# Determination of the strain along [0001] under uniaxial stress at which GaCuO2 (R-3m) attains a specified band gap

This entry documents a search for the strain along [0001] under uniaxial stress at which GaCuO2 (R-3m) attains a band gap of 0.703 eV (tolerance 0.020 eV), using PBEsol in FLEUR MaX-R8.1. The search is restricted to the computed settings, namely 0, +1.2, +2.4 and +3.6 %.

The search begins at 0 %, where the result is 0.916 eV. The search began at the end of the range of settings. That result exceeded the target, which leaves settings in only one direction. Accordingly, +2.4 % followed, with a result of 0.751 eV. From the last two points, a linear estimate puts the target at roughly +3.1 %. The nearest setting is +3.6 %, where the result is 0.671 eV. The closest result, 0.671 eV, was obtained with +3.6 %, but it is not within the tolerance. Neither is the result of the neighbouring setting. The two settings, +2.4 % and +3.6 %, give values on either side of 0.703 eV, and a linear estimate places the target at approximately +3.1 %.